Using r2SCAN+D3(BJ) in the unnamed plane-wave code, we calculate the band gap of 13 crystals of four elements one after another until one reaches 1.62 eV within 0.08 eV. We collect the formation energy of the candidates, taken from earlier calculations, in the following table.

| candidate | structure | formation energy (eV/atom) |
|---|---|---|
| PtSn2Se2S4 | C2/m | -0.55 |
| Mg2SiGeN4 | I-4 | -1.08 |
| Cd2SiGeN4 | I-4 | -0.46 |
| MgGeAsP | I2_12_12_1 | -0.37 |
| AlGa2In3As6 | C2 | -0.41 |
| Sc2CuAgS4 | I-42m | -1.37 |
| W3MoTe4S4 | Pm | -0.50 |
| Bi5SbTe7Se2 | P3m1 | -0.28 |
| AlGa3InSb5 | R3m | -0.19 |
| TiSn2SeS5 | P3m1 | -0.86 |
| Al4TeSeS2 | P3m1 | -0.78 |
| MgCu2SiS4 | I-42m | -0.91 |
| ZnCu2SiS4 | Pmn2_1 | -0.73 |

The choice follows a trend from earlier results for crystals of four elements: those with a higher formation energy mostly show a smaller band gap. Starting with TiSn2SeS5, we find a band gap of 0.42 eV. Being below the target, this points to a crystal with a lower formation energy, and Sc2CuAgS4, at -1.37 eV/atom, yields 1.61 eV. This meets the target: Sc2CuAgS4 gives 1.61 eV, and the search takes two runs.